## Matching a set Young's modulus within a group of crystals that contain strontium

A Young's modulus of 187 GPa, within 8 GPa, is sought among 14 crystals that contain strontium. Candidates are calculated one after another with SevenNet-l3i5 in SevenNet.

Earlier calculations give the formation energy of each candidate. The table below lists them.

<table>
<tr><th>candidate</th><th>structure</th><th>formation energy (eV/atom)</th></tr>
<tr><td>Sr2TiPbO6</td><td>P4mm</td><td>-2.375</td></tr>
<tr><td>SrHfAl2O6</td><td>P4/mmm</td><td>-2.908</td></tr>
<tr><td>BaSrRu2O6</td><td>P4/mmm</td><td>-1.720</td></tr>
<tr><td>Sr5Ca3</td><td>I4/mmm</td><td>0.014</td></tr>
<tr><td>BaSrTiNbO6</td><td>F-43m</td><td>-2.941</td></tr>
<tr><td>SrZrNi4Si4</td><td>P4mm</td><td>-0.674</td></tr>
<tr><td>BaSrTiSnO6</td><td>Pmm2</td><td>-2.653</td></tr>
<tr><td>Sr2HfTiO6</td><td>Amm2</td><td>-3.247</td></tr>
<tr><td>SrIr2PbO6</td><td>Pmn2_1</td><td>-1.164</td></tr>
<tr><td>SrRuSe3</td><td>cubic perovskite</td><td>-0.455</td></tr>
<tr><td>Sr2ZrTiO6</td><td>Fm-3m</td><td>-3.167</td></tr>
<tr><td>SrCa2N2</td><td>P-3m1</td><td>-0.692</td></tr>
<tr><td>SrZrSnPbO6</td><td>Pm</td><td>-2.300</td></tr>
<tr><td>Sr2GePbO6</td><td>Fm-3m</td><td>-1.903</td></tr>
</table>

The search was guided by earlier results for crystals that contain strontium. In these, the Young's modulus is mostly lower where the formation energy is higher.

Sr2GePbO6 is calculated first. Its Young's modulus comes out as 171 GPa. This falls short of the target. Sr2TiPbO6 is chosen next, since its formation energy of -2.375 eV/atom is lower. The result is 75 GPa. The value for Sr2TiPbO6 moved away from the target, against expectation. The formation energy is therefore not the whole story. The search goes on. Since the result falls short of the target, the next choice is Sr2HfTiO6, whose formation energy of -3.247 eV/atom is lower. It yields 190 GPa. This crystal is therefore the one sought.